Finding the right strain along [11-20] under uniaxial stress for a target minimum direct gap of W3MoSe6S2 (P3m1)

For W3MoSe6S2 (P3m1), which strain along [11-20] under uniaxial stress brings the minimum direct gap to 1.170 eV, give or take 0.010 eV? We find out by running PBE+D3(BJ) in VASP. Calculations can be done at -2.4, -1.2, 0, +1.2 and +2.4 % and at no other settings.

We start at 0 % and get 1.226 eV. Too high so far. A second run at +1.2 %, to learn the direction, gives 1.163 eV. That meets the target, so we stop after two runs. An interpolation between the runs puts the exact 1.170 eV at about +1.07 %.